The uniaxial stress of AlGa5N6 (R3) is to reach 3.795 GPa within 0.400 GPa. The strain along [0001] under uniaxial stress needed is found by calculations with r2SCAN in VASP. The available settings are limited to -1, -0.5, +0.5 and +1 %.

At -1 %: -3.583 GPa.

As more stretching needs more tensile stress, a value that is too low points to +0.5 %. That run gives 1.806 GPa.

By a straight line through the last two runs, the target lies at about +1.05 %. Run at +1 %, the nearest available: 3.620 GPa.

The search is complete after three runs, as this result lies within tolerance.

The runs described above, in order:

| strain (%) | uniaxial stress (GPa) |
|---|---|
| -1 | -3.583 |
| 0.5 | 1.806 |
| 1 | 3.620 |